I ask which of 11 films that contain thorium has a density of states near the Fermi level of 1.033 states/eV per atom, within 0.030 states/eV per atom, and calculate the density of states near the Fermi level one candidate at a time with PBEsol in the unnamed code. The mean nearest-neighbour distance of each candidate is known from earlier calculations and is listed in the table below.

| candidate | crystal structure | film | mean nearest-neighbour distance (Å) |
|---|---|---|---|
| ThGaSi(100) | I-4m2 | 6.2 Å | 2.644 |
| ThTl3(111) | Cu3Au type | 5.5 Å | 3.097 |
| ThInNi(10-10) | P-62m | 18.8 Å | 2.775 |
| ThCu2Si2(100) | I4/mmm | 8.2 Å | 2.482 |
| ThPt2Si2(100) | P4/nmm | 4.3 Å | 2.530 |
| ThRh2Si2(100) | I4/mmm | 4.1 Å | 2.443 |
| Th3La2N5(001) | – | 13 Å, La at the surface | 2.442 |
| ThNi(100) | – | 14 Å, Th at the surface | 2.699 |
| Th3LaZn2(110) | Fmm2 | 7.3 Å | 2.966 |
| Th5Mn4Pd6Si10(100) | – | 10 Å, Mn at the surface | 2.538 |
| ThZr2Cd6(11-20) | – | 8 Å, Zr at the surface | 2.971 |

Earlier results for films that contain thorium show that those with a larger mean nearest-neighbour distance mostly have a higher density of states near the Fermi level. I use this trend to guide the choice of the next candidate.

I begin with ThRh2Si2(100) and find a density of states near the Fermi level of 0.886 states/eV per atom.

Since the value is too low, the next candidate should have a larger mean nearest-neighbour distance. I take Th5Mn4Pd6Si10(100) (2.538 Å), which yields 0.761 states/eV per atom.

The result for Th5Mn4Pd6Si10(100) moved away from the target, against the rule of thumb, so the mean nearest-neighbour distance is not all that matters. With the result below the target, I move to ThNi(100), whose mean nearest-neighbour distance of 2.699 Å is larger. The calculation gives 0.956 states/eV per atom.

From a linear estimate based on the last two results, I expect the target near a mean nearest-neighbour distance of 2.763 Å. The nearest remaining candidate is ThInNi(10-10), at 2.775 Å, which yields 0.663 states/eV per atom.

With ThInNi(10-10), the value moved away from the target. Evidently the mean nearest-neighbour distance is not the only factor at play. Since the value is too low, the next candidate should have a larger mean nearest-neighbour distance. I take ThTl3(111) (3.097 Å), which yields 1.025 states/eV per atom.

This crystal matches the target of 1.033 states/eV per atom within the tolerance, so it is the one I was looking for. The search took five runs.